## Finding a crystal with a given ionisation energy among films with (0001) faces

It was to be found which of 8 films with (0001) faces reaches an ionisation energy of 3.9 eV, within 0.2 eV. For this, the candidates were calculated one at a time with PBEsol, using VASP. Listed below is the mean nearest-neighbour distance of each candidate, taken from earlier calculations.

| candidate | crystal structure | film | mean nearest-neighbour distance (Å) |
|---|---|---|---|
| Lu2O3(0001) | P-3m1 | 16.9 Å | 2.1959 |
| AlGa3O6(0001) | – | 9 Å, Al at the surface | 1.8771 |
| ZnSnO3(0001) | R-3 | 9.4 Å | 1.9770 |
| YOF(0001) | R-3m | 12.5 Å | 2.2883 |
| Li2MnO2(0001) | P-3m1 | 15.7 Å | 1.9958 |
| Na3Bi(0001) | P6_3/mmc | 9.6 Å | 3.1436 |
| Na3P(0001) | P6_3/mmc | 8.8 Å | 2.8843 |
| Y3GaO6(0001) | – | 10 Å, Ga at the surface | 2.0658 |

Earlier results for films with (0001) faces show that those with a larger mean nearest-neighbour distance mostly have a lower ionisation energy, and this was used to guide the choice of candidates.

A value of 7.0 eV was obtained for ZnSnO3(0001), the first candidate. Too high a result was obtained, and the next candidate, Na3P(0001), was picked for its larger mean nearest-neighbour distance of 2.8843 Å. Its result is 2.7 eV. To bring the result up, Lu2O3(0001) was taken next, as its mean nearest-neighbour distance of 2.1959 Å is smaller. It gave 6.7 eV. To bring the result down, YOF(0001) was taken next, as its mean nearest-neighbour distance of 2.2883 Å is larger. It gave 6.4 eV. Based on the runs so far and the rule that guided them, a mean nearest-neighbour distance between 2.2883 Å and 2.8843 Å would be required. None of the remaining candidates lies in that interval, so the search has been ended. Na3P(0001) came closest, at 2.7 eV.